The aim is to find the thickness of a film with (110) faces that brings the band gap of NaNO2 (Imm2) to 3.115 eV with a tolerance of 0.020 eV. Calculations are carried out at the r2SCAN level in VASP. The search is restricted to the discrete settings 5.9, 8.9, 11.9 and 14.8 Å.

Starting at 11.9 Å, we obtain 2.794 eV. This falls short of the target, and a single run does not indicate the direction of change, so a second run is performed at 14.8 Å, giving 2.771 eV. The direction of the last step was incorrect. Reversing to 8.9 Å gives 2.861 eV. The last step moved in the right direction but not far enough, so the next run is at 5.9 Å, further along. It gives 3.105 eV. As this matches 3.115 eV within the tolerance, the procedure is complete after four runs.